This search determines which of 13 crystals that contain magnesium reaches a minimum direct gap of 4.490 eV within 0.100 eV. The minimum direct gap is obtained with HSE06 in VASP, for one candidate per run. Structural relaxation was performed separately, with PBEsol. Candidates and their known mean atomic mass:

| candidate | structure | mean atomic mass (u) |
|---|---|---|
| MgPb2SeS2 | P3m1 | 96.97 |
| MgGeSeS | R3m | 51.99 |
| MgHg2SeS2 | I-4m2 | 94.76 |
| Mg2SeS | P6_3mc | 39.91 |
| BaCaMg4As4 | P2/m | 57.43 |
| MgSiN2 | R3m | 20.10 |
| Mg3ZnSi2O8 | R-3m | 23.03 |
| Mg2TiSnO6 | P4/mmm | 31.12 |
| MgZnNF | P-6m2 | 30.67 |
| MgS | R3m | 28.18 |
| MgHg2Te2Se | Imm2 | 126.61 |
| BaCaMg4Bi4 | P2/m | 111.05 |
| CaMg2BiAs | P3m1 | 74.52 |

For crystals that contain magnesium, earlier results indicate that mean atomic mass and minimum direct gap mostly move in opposite directions: a higher mean atomic mass goes with a smaller minimum direct gap. This relation is used to select candidates.

For MgPb2SeS2, the first crystal calculated, the minimum direct gap comes out as 1.212 eV. Since the value falls short of the target, the search moves to a lower mean atomic mass. Mg3ZnSi2O8, at 23.03 u, gives 5.614 eV. Linear estimate: target at mean atomic mass ≈ 41.91 u. Nearest remaining candidate: Mg2SeS, mean atomic mass 39.91 u. Result: 3.800 eV. The two most recent results, on a straight line, reach the target at a mean atomic mass of approximately 33.49 u. Calculated next: Mg2TiSnO6 (31.12 u), with 3.643 eV. Mg2TiSnO6 moves the result in the wrong direction. The rule based on mean atomic mass does not hold in this case, and the search is continued. Since the value falls short of the target, the search moves to a lower mean atomic mass. MgS, at 28.18 u, gives 4.555 eV. This is the crystal that was looked for. No further candidates are examined.